**Minimum direct gap of Pb3SeS2 (P-3m1) as a function of biaxial strain in the (0001) plane**

For Pb3SeS2 (P-3m1), the biaxial strain in the (0001) plane is varied until the minimum direct gap is within 0.006 eV of 0.490 eV. The runs use HSE06 in PySCF. Before the present calculations, each structure was relaxed with LDA. Only the following settings can be computed: -1.6, -0.8, 0, +0.8 and +1.6 %.

A first run at +1.6 % yields 0.512 eV. The first run used the setting at one end of the range. Its value was too high. Only settings on one side are left, so +0.8 % is next. It gives 0.492 eV. This is within the tolerance, and the search ends here.